# Searching over pressure for a target lattice parameter a in NaHg (Cmcm)

I looked for the pressure at which NaHg (Cmcm) has a lattice parameter a of 6.453 Å, allowing 0.010 Å either way, and used PBEsol in Quantum ESPRESSO for every run. Runs can be done at 0, 1, 2, 3 and 4 GPa and at no other setting.

My first run was at 4 GPa. It gave 6.350 Å. The current value is too low. Pressure usually shortens the lattice parameters, so I chose 2 GPa as the next setting. It gave 6.481 Å.

Since the target falls between the runs at 2 GPa and 4 GPa, I chose 3 GPa, between the two. It gave 6.411 Å. This search ended without a match. 2 GPa and 3 GPa are next to each other among the available settings, and their results enclose 6.453 Å, yet both fall outside the tolerance. I record 2 GPa as the closest, with 6.481 Å. Interpolating linearly between them puts the target at about 2.4 GPa.